**Adjusting biaxial strain in the (100) plane to reach a target volume per atom for TiSi2O6 (C222)**

The aim here is to find the biaxial strain in the (100) plane for which TiSi2O6 (C222) has a volume per atom of 15.226 Å³, to within 0.020 Å³. Calculations were carried out with UPET at the PET-MAD-S 1.6 level. Runs are available at -2.25, -1.5, -0.75 and 0 % and at no other settings.

At 0 %, the calculated value is 15.586 Å³. Because stretching a crystal usually gives it more volume, a result that is too high points towards -1.5 %. The calculation at that setting gives 15.344 Å³.

The last two values, joined by a straight line, point to about -2.23 %. Since -2.25 % is the closest available setting, it was used next and gives 15.223 Å³. This lies within the tolerance, and the search ends here.